# Finding the pressure that gives TaNbO5 (C2/m) its target lattice parameter b

Task for TaNbO5 (C2/m): tune the pressure until the lattice parameter b hits 7.7777 Å, within 0.0030 Å. All runs use CHGNet 0.3.0 in the chgnet package. The only settings we can calculate are 0, 1.5, 3 and 6 GPa.

Starting point 0 GPa. Result: 7.7932 Å. So far the value is too high, and pressure usually shortens the lattice parameters. This points to 1.5 GPa as the next setting. It gives 7.7759 Å.

The value is close enough to 7.7777 Å, so the search closes after two runs. Interpolation between the runs gives about 1.34 GPa for exactly 7.7777 Å.